## Searching among crystals that contain magnesium for a given minimum direct gap

Which of 12 crystals that contain magnesium has a minimum direct gap of 1.5 eV, to within 0.1 eV? The minimum direct gap is calculated with WC in Quantum ESPRESSO 7.5, one candidate at a time.

Each candidate's mean atomic mass is available in advance, and the values are set out below.

| candidate | structure | mean atomic mass (u) |
|---|---|---|
| MgZn2Cd3O6 | P31m | 49.02 |
| KMgF3 | cubic perovskite | 24.08 |
| MgTe | zinc blende | 75.95 |
| MgSe | wurtzite | 51.64 |
| MgZn3O4 | Amm2 | 35.56 |
| MgSe | zinc blende | 51.64 |
| CaMg2Bi2 | P-3m1 | 101.33 |
| LaYMgO4 | I4mm | 45.16 |
| MgSe | rock salt | 51.64 |
| MgSe | NiAs type | 51.64 |
| MgAl4CdO8 | F-43m | 26.62 |
| MgCdHgS3 | P3m1 | 72.25 |

In earlier results for crystals that contain magnesium, those with a higher mean atomic mass have mostly had a smaller minimum direct gap, so we choose candidates with this in mind.

We begin with MgAl4CdO8, and its minimum direct gap is found to be 3.5 eV.

The result is above the target. The next candidate should have a higher mean atomic mass, and MgZn2Cd3O6, at 49.02 u, gives 0.2 eV.

The straight line through the last pair of results reaches the target at a mean atomic mass of about 40.20 u. We therefore take MgZn3O4, whose mean atomic mass is 35.56 u, and find 1.2 eV.

After three runs, the position is as follows. The search rule and the values already obtained place the wanted mean atomic mass between 26.62 u and 35.56 u, yet no remaining candidate lies within those limits. The nearest we came was MgZn3O4, with 1.2 eV.